The task is to find which of 15 crystals that contain oxygen has an elastic constant C11 of 118.2 GPa, to within 10.0 GPa. The elastic constant C11 is calculated for one candidate at a time with PBEsol in VASP.

Earlier calculations give the following values of formation energy for the candidates.

```
candidate  structure  formation energy (eV/atom)
GeCO4            I-4                     -1.3968
TiCO4          F-43m                     -2.0561
Ba2NbVO6      P4/mmm                     -2.9069
ZnSiO3           R32                     -2.1759
HfTiPb2O6        R3m                     -2.5298
Mg2Sc6O        Fm-3m                     -0.6900
BaSnP2O8       P-3m1                     -2.4314
MgNi3O4        Pm-3m                     -1.2462
CsNO3            R3m                     -1.1359
HfSnPb2O6     P4/mmm                     -2.0535
Sc2AlBiO6         R3                     -2.8233
CdSnO3           R32                     -1.4808
Mg2TiSnO6         R3                     -2.6127
LuAl3O6           R3                     -3.2517
Cd2SeO         P-4m2                     -0.7349
```

In crystals that contain oxygen, earlier calculations show the elastic constant C11 tending to be lower when the formation energy is higher. Candidates are chosen with this in mind.

Ba2NbVO6 was calculated first and gives 308.1 GPa. Being too high, this points towards a higher formation energy. The candidate CdSnO3, with a formation energy of -1.4808 eV/atom, gives 242.2 GPa. Since the value is too high, the search moves to a higher formation energy and takes Mg2Sc6O (-0.6900 eV/atom), which yields 102.7 GPa. From the last two results, a linear estimate puts the target at a formation energy of roughly -0.7779 eV/atom. Among those left, Cd2SeO is nearest with -0.7349 eV/atom. It yielded 108.1 GPa. Next comes CsNO3, chosen for its lower formation energy of -1.1359 eV/atom because the last result was too low, and it yields 29.1 GPa. CsNO3 departs from the rule of thumb, its result lying further from the target, so the formation energy alone is an imperfect guide. Next comes GeCO4, chosen for its lower formation energy of -1.3968 eV/atom because the last result was too low, and it yields 119.0 GPa. This is the crystal sought, and the search ends after six runs.